The question is at which biaxial strain in the (0001) plane the density of states near the Fermi level of FeGe (P6/mmm) reaches 0.952 states/eV per atom, within 0.009 states/eV per atom. Calculations with PBE in VASP 6.6.1 are used to answer it. The accessible settings are limited to 0, +1, +2 and +3 %.

The initial run is made at +2 % and gives 0.892 states/eV per atom. The value so far falls short of the target. To find the direction, a second run is made at 0 %, which gives 0.780 states/eV per atom. Fitting a straight line through the last two runs suggests about +3.1 %. At +3 %, the nearest available setting, the value is 0.957 states/eV per atom. The target of 0.952 states/eV per atom is thus met within the tolerance. The search ends after three runs.